For Y2CdS4 (spinel), we seek the biaxial strain in the (001) plane that brings the strain normal to the plane to 1.96 %, allowing a deviation of 0.40 %. The values come from unnamed-code calculations with r2SCAN. Calculations are available at -3, -1.5, +1.5 and +3 % and at no other settings.

The first run, at -3 %, gives 3.55 %. So far the result is too high. It is known that a crystal that is stretched in a plane usually gets thinner across it, and this points the search toward -1.5 %. The value there is 1.83 %.

With this result inside the tolerance, the search stops here, having taken two runs. By interpolation between the runs, a value of exactly 1.96 % lies at about -1.61 %.